Task: among 11 crystals of three elements, find one with a transverse speed of sound of 2.01 km/s, within 0.10 km/s. Each candidate is calculated separately with PET-MAD-S 1.6 in UPET. From earlier calculations, the volume per atom is already known for each candidate:

```
candidate  structure  volume per atom (Å³)
AgInTe2        P-4m2                 33.99
Ta3NbC4         Cmmm                 11.14
Al3AsP2         Imm2                 21.29
SnPbSe2       P4/mmm                 28.55
Mg3Hg2S5       I-4m2                 24.04
In4TeS3         C2/m                 26.97
MgCuP         P4/nmm                 14.88
GeSn2Sb           Cm                 26.02
AlAg6Bi         Pmm2                 18.75
Si4GeC5          R3m                 10.66
GaBiN2          R-3m                 12.78
```

Among crystals of three elements, earlier results show that a larger volume per atom mostly goes with a lower transverse speed of sound. We use this to choose the next candidate.

As a first candidate, GeSn2Sb gives 1.71 km/s.

The result is too low, so the search moves to a smaller volume per atom. For Mg3Hg2S5, with 24.04 Å³, the value is 2.01 km/s.

Here the search ends, since this is the crystal we wanted.